**Solving for thickness of a film with (001) faces: the surface energy of BaCl2 (Pnma)**

For BaCl2 (Pnma), we search for the thickness of a film with (001) faces at which the surface energy equals 0.264 J/m² within 0.005 J/m². All runs use PBEsol in Quantum ESPRESSO 7.5. The set of possible settings consists of 4.7, 9.4, 14 and 18.7 Å and nothing in between.

We begin with 4.7 Å. The result is 0.188 J/m².

The run at the extreme setting returns a value below the target. This leaves settings on one side only, and the next candidate there is 14 Å. It yields 0.280 J/m².

The runs at 4.7 Å and 14 Å bracket the target. We try 9.4 Å in between and obtain 0.267 J/m².

The result meets the target 0.264 J/m² within the tolerance, and we stop here after three runs.